Which of 11 crystals that contain yttrium has a minimum direct gap of 0.5 eV, within 0.1 eV? Calculations with PBEsol in VASP 6.6.1, one candidate at a time, can find out.

Each candidate's formation energy has been calculated before, and the values are listed below.

| candidate | structure | formation energy (eV/atom) |
|---|---|---|
| YAlO3 | P6_3/mmc | -3.36 |
| YAlGa2N4 | I-4 | -0.97 |
| Y2VInO7 | Cm | -2.82 |
| YScGaN3 | Imm2 | -1.27 |
| YGaN2 | R-3m | -0.94 |
| Y2O3 | C2/m | -3.67 |
| YAl3N4 | Pmmm | -1.26 |
| YIn5N6 | P31m | -0.29 |
| YScO3 | Pmn2_1 | -3.54 |
| K2YCuI6 | Fm-3m | -1.27 |
| YAgO2 | R-3m | -2.35 |

Among crystals that contain yttrium, a higher formation energy has mostly gone together with a smaller minimum direct gap in earlier results, and that pattern guides the search.

1. First up is Y2O3, with a result of 4.2 eV.
2. Too high, then. Next is YIn5N6, whose formation energy of -0.29 eV/atom is higher, and it yields 0.5 eV.

This is the crystal the search was looking for, found after two runs.